At which strain along [0001] under uniaxial stress does the uniaxial stress of AlGaIn2O6 (P-6m2) come to −3.31 GPa, to within 0.30 GPa? Calculations with MACE-MPA-0+D3(BJ) in MACE 0.3.16 are used to answer this. Calculations are available only at the following settings: -1.6, -0.8, +0.8 and +1.6 %.

The search begins at +1.6 %, where the result is 3.40 GPa. So far the result is too high. It is known that more stretching needs more tensile stress. The search therefore moves to +0.8 %, which yields 1.70 GPa.

Linear estimation from the two latest results suggests a setting of about −1.56 %. The nearest one available, −1.6 %, returns −3.37 GPa. The deviation from the target is within the tolerance, and the search stops here.